# The pressure at which BaSrZr2S6 (P-6m2) attains a chosen volume per atom

Here the question is at which pressure the volume per atom of BaSrZr2S6 (P-6m2) comes to 24.989 Å³ (within 0.060 Å³). Calculations with PET-OMat-S in UPET provide the answer. Runs are available at 0, 0.5, 1 and 2 GPa and at no other settings.

Beginning at 0 GPa, we find 25.344 Å³. The value so far is too high. Since pressure lowers the volume per atom, the next run moved to 1 GPa, which gave 24.714 Å³.

From a straight line through the last pair of results, the target should be reached near 0.56 GPa. The nearest setting available to us is 0.5 GPa, and it yields 25.017 Å³. This meets the target of 24.989 Å³ within the tolerance, which concludes the search.